The goal was to identify which of 11 films that contain tellurium has an ionisation energy of 4.692 eV to within 0.060 eV. For this purpose, the ionisation energy was calculated with HSE06 in VASP, one candidate after another. The geometries underlying these results were relaxed with r2SCAN in a preceding step.

For each candidate, the band gap obtained in earlier calculations is given in the table below.

| candidate | crystal structure | film | band gap (eV) |
|---|---|---|---|
| CdPb4Te4S(11-20) | R3m | 4.4 Å | 1.857 |
| Sn3TeSeS(11-20) | P3m1 | 4.2 Å | 1.655 |
| SnPbTeS(100) | Pmmn | 8.7 Å | 0.978 |
| GaHgSbTe(11-20) | R3m | 8.9 Å | 1.381 |
| Pb4Te2SeS(010) | C2/m | 8.8 Å | 1.649 |
| Cs2TeCl6(111) | Fm-3m | 18.1 Å | 3.562 |
| ZnCd2Hg3Te3S3(010) | Cm | 6.5 Å | 1.797 |
| Sn3TeSe2(100) | Immm | 8.7 Å | 0.947 |
| TiRuTe(110) | half-Heusler | 10.7 Å | 0.880 |
| SnTe(110) | rock salt | 9.1 Å | 0.971 |
| Sn3Te2Se(11-20) | P-3m1 | 8.7 Å | 1.075 |

Among films that contain tellurium, earlier results indicate that a larger band gap is mostly accompanied by a higher ionisation energy. This relation was used to select the next candidate.

We began with Pb4Te2SeS(010), for which the calculation yields 5.081 eV. As the value lies above the target, the search continued with Sn3Te2Se(11-20), which has a smaller band gap of 1.075 eV and gives 4.823 eV. The value exceeds the target, and we therefore selected Sn3TeSe2(100), whose band gap of 0.947 eV is smaller. Its calculation gives 4.696 eV. This crystal is therefore the one sought, and the search ended after three runs.